## Finding the strain along [010] under uniaxial stress that gives ZnSn5O6 (Pmm2) a wanted volume per atom

Question: what strain along [010] under uniaxial stress gives ZnSn5O6 (Pmm2) a volume per atom of 18.115 Å³, within 0.003 Å³? Runs at several settings with PBE+D3(BJ) in CP2K 2026.2 answer it. The calculations are limited to -2, -1, 0, +1 and +2 %, and no other settings are possible.

Starting at 0 %, the value comes out as 18.108 Å³. Current value: too low. Because stretching a crystal usually gives it more volume, the search moves toward +1 %. Result: 18.116 Å³. Since this lies within the tolerance, the setting is accepted and the search ends.